Tuning the Fermi velocity of InFePN (Pmm2) through the biaxial strain in the (001) plane

Using r2SCAN in GPAW, we search for the biaxial strain in the (001) plane that gives InFePN (Pmm2) a Fermi velocity of 3.97 ×10⁵ m/s, within 0.04 ×10⁵ m/s. The calculations used crystal structures that had been relaxed beforehand with PBEsol. At settings other than -1.5, 0, +1.5 and +3 %, no runs could be done.

The search begins at 0 %, and the result there is 4.18 ×10⁵ m/s. Because the value is too high and one run gives no direction, a second calculation is done at +1.5 %. The result is 3.94 ×10⁵ m/s. This meets the target within the tolerance, which ended the search. Exactly 3.97 ×10⁵ m/s would lie at about +1.31 %, based on interpolation between the runs.